Problem: which of 13 crystals that contain gallium has an effective electron mass of 1.11 mₑ, within 0.03 mₑ? The effective electron mass is calculated with PBE+D3(BJ) in VASP, one candidate at a time. All structures come from an earlier relaxation with PBEsol, a different method. Earlier calculations give the following values of band gap for the candidates.

```
candidate,structure,band gap (eV)
GaBSbAs,R3m,0.6
AlGaInAs3,Imm2,0.5
InGaZnO4,R3m,1.3
AlGa4SbAs4,I-4m2,0.4
Li2Ga4CuAgS8,Amm2,1.2
Li3AlGa2S3O3,P1,2.5
Al2GaInN4,P-42m,1.9
Al2Ga3InAs6,P31m,0.5
Li3AlGa2SO5,P1,3.2
AlGa2As3,P-4m2,0.8
La4Al3GaO12,R-3,4.2
La4AlGa3O12,R-3,4.2
AlGaInN3,Cm,1.3
```

Guide for the choice: in earlier results for crystals that contain gallium, the effective electron mass is mostly larger where the band gap is larger.

For GaBSbAs, the first candidate, the calculation gives 0.30 mₑ. That is too low, so a crystal with a larger band gap comes next: La4Al3GaO12, with a band gap of 4.2 eV. It gives 1.12 mₑ. This is the crystal that was looked for, so the search ends here.